Searching films with (110) faces that contain carbon for a target surface energy

We look among 12 films with (110) faces that contain carbon for a surface energy of 0.510 J/m² within 0.070 J/m², calculating one candidate after another with PBEsol in GPAW 26.7.0.

Earlier calculations give the mean nearest-neighbour distance of each candidate:

```
candidate     crystal structure    film  mean nearest-neighbour distance (Å)
Si3GeC2(110)             C222_1   4.5 Å                                 1.91
Mo6C5(110)                 C2/m  13.2 Å                                 2.04
TaNbC2(110)              P4/mmm   4.5 Å                                 2.13
NaC(110)               I4_1/acd   7.1 Å                                 1.89
HfTiC2(110)              P4/mmm   6.7 Å                                 2.18
Si2GeC(110)               I-42d   7.0 Å                                 1.99
MoC(110)            zinc blende  14.8 Å                                 1.99
ZrVC2(110)               P4/mmm   4.4 Å                                 2.06
LaC2(110)                I4/mmm  11.0 Å                                 1.74
NbC(110)            zinc blende   6.8 Å                                 2.02
TaC(110)              rock salt  11.0 Å                                 2.17
SiCO4(110)               C222_1   4.4 Å                                 1.43
```

Guide: for films with (110) faces that contain carbon, earlier results show a higher surface energy mostly where the mean nearest-neighbour distance is larger. The first run, for Si3GeC2(110), gives 1.311 J/m². Too high. Next is NaC(110), whose mean nearest-neighbour distance is smaller (1.89 Å). Result: 0.468 J/m². This is the crystal sought. The search took two runs.